The task is to find the pressure that gives Ga2TeSe (R3m) a lattice parameter a of 3.722 Å, to within 0.010 Å. The runs use SevenNet-0+D3(BJ) in SevenNet. Calculations are available only at the following settings: 0, 2, 4 and 8 GPa.

The first run, at 0 GPa, gives 3.928 Å. The value so far is too high. Since pressure usually shortens the lattice parameters, the next run moves to 2 GPa, which gives 3.866 Å.

The linear estimate from the last two runs is about 6.6 GPa. We take 8 GPa, the nearest setting available, and obtain 3.719 Å. The result is close enough to the target of 3.722 Å, and the search stops here.

For reference, the runs are repeated below in the sequence in which they were performed.

| pressure (GPa) | a (Å) |
|---|---|
| 0 | 3.928 |
| 2 | 3.866 |
| 8 | 3.719 |